Finding the strain along [001] under uniaxial stress that gives Na2Se (antifluorite) a chosen basal-plane lattice thermal conductivity at 300 K

At what strain along [001] under uniaxial stress does the basal-plane lattice thermal conductivity at 300 K of Na2Se (antifluorite) reach 4.75 W/(m K), to within 0.04 W/(m K)? We answer this with calculations using PBEsol in VASP 6.6.1. We can carry out runs at -3, -1.5, +1.5 and +3 % and at no other settings.

The search opens with a run at +3 %, which gives 3.99 W/(m K).

An extreme setting was used first, and it produced a value below what we want. The search can only go one way from there. The next run, with +1.5 %, gives 4.23 W/(m K).

A straight line through the last two runs reaches the target at about -1.7 %. The nearest setting available is -1.5 %, which gives 4.68 W/(m K).

The result has moved towards the target without reaching it, so we go further, to -3 %, and find 4.86 W/(m K).

The search ends without a match. Of the two neighbouring settings -3 % and -1.5 %, whose results enclose 4.75 W/(m K), -1.5 % comes closest with 4.68 W/(m K), though still outside the tolerance. If we draw a straight line between the two results, it meets the target at about -2.1 %.